### Finding the strain along [010] under uniaxial stress at which Cs2Tl2Br3Cl3 (Fmm2) has the wanted band gap

Using r2SCAN0 in VASP 6.6.1, we search for the strain along [010] under uniaxial stress that brings the band gap of Cs2Tl2Br3Cl3 (Fmm2) to 2.155 eV, accepting any result within 0.010 eV. The crystal structures were relaxed beforehand with r2SCAN, a different method from the one used for these values. The calculations can be done at -1.6, -0.8, 0, +0.8 and +1.6 % and at no other settings.

At 0 %, the starting point, the result is 2.123 eV. Too low, and with one run we do not know in which direction to change the setting. The second run, at +1.6 %, gives 2.232 eV. A straight line through the last two runs reaches the target at about +0.47 %. The nearest setting available is +0.8 %, and it gives 2.193 eV. No available setting meets the tolerance. The neighbours 0 % and +0.8 % bracket the target of 2.155 eV, yet both miss it. Of the two, 0 % comes closest with 2.123 eV, and interpolating linearly between them puts the target near +0.37 %.